The question in this section is which of 13 films that contain germanium has an ionisation energy of 7.145 eV, to within 0.100 eV. The ionisation energy was calculated one candidate at a time with PBEsol in VASP 6.6.1. The crystal structures had already been relaxed with PBE before these calculations were done. For each of the candidates, the band gap is known from previous calculations. These values are given below.

\begin{tabular}{lrrr}
\hline
candidate & crystal structure & film & band gap (eV) \\
\hline
HfGeO4(001) & I4\_1/a & 10.6 Å & 3.397 \\
Si5Ge2C(100) & I-4 & 5.3 Å & 0.607 \\
SiGe5(11-20) & P3m1 & 6.0 Å, H-capped & 1.211 \\
ZnGeN2(010) & Pna2\_1 & 16.2 Å & 1.502 \\
SiGeO4(001) & P2\_1/c & 9.4 Å & 2.478 \\
Ge2N2O(010) & Cmc2\_1 & 5.8 Å & 1.396 \\
Ge2BiSbTe5(010) & Cm & 12.3 Å & 0.672 \\
Ge3TeSeS(010) & Cm & 4.0 Å & 0.904 \\
Si4Ge(100) & C2/m & 16.9 Å, H-capped & 0.796 \\
Si7Ge(010) & Cmm2 & 19.0 Å, H-capped & 0.351 \\
GeSe2(110) & I-42d & 12.9 Å & 1.428 \\
SiGe2Sn(110) & I-42d & 4.2 Å, H-capped & 1.753 \\
ZrGeO4(100) & Cmmm & 13.2 Å & 1.022 \\
\hline
\end{tabular}

Previous results indicate that, for films that contain germanium, those with a larger band gap tend to have a higher ionisation energy as well. I used this to select the candidates.

For the first candidate, Ge2N2O(010), the ionisation energy is 6.457 eV. Since the result is too low, I moved to SiGe2Sn(110), whose band gap is larger at 1.753 eV, and this gives 4.967 eV. For SiGe2Sn(110) the value went the wrong way, which shows that the band gap does not decide everything. The search carries on from here. Since the result is too low, I moved to HfGeO4(001), whose band gap is larger at 3.397 eV, and this gives 7.598 eV. As this is too high, a crystal with a smaller band gap was needed, and SiGeO4(001), at 2.478 eV, gives 7.192 eV. As this falls within the tolerance, this crystal is the one sought, and no further crystals were examined.